# Volume per atom of Zn2TeSe (P3m1) tuned by pressure

The question was at which pressure the volume per atom of Zn2TeSe (P3m1) came to 22.51 Å³, within 0.10 Å³. This was answered by PBEsol calculations in VASP. The runs were limited to 0, 2, 4, 6 and 8 GPa. No other settings were possible.

The series began at 0 GPa, with a result of 25.16 Å³.
The value so far was too high. Since pressure lowers the volume per atom, the next run used 4 GPa, on the side this pointed to, and gave 23.64 Å³.
Right direction, too short a step. Continued to 6 GPa: 23.05 Å³.
The last two results, joined by a straight line, put the target near 7.8 GPa. The next run was at 8 GPa, the closest available, and gave 22.52 Å³.
This result was close enough to the target of 22.51 Å³, within the tolerance, and the search was finished.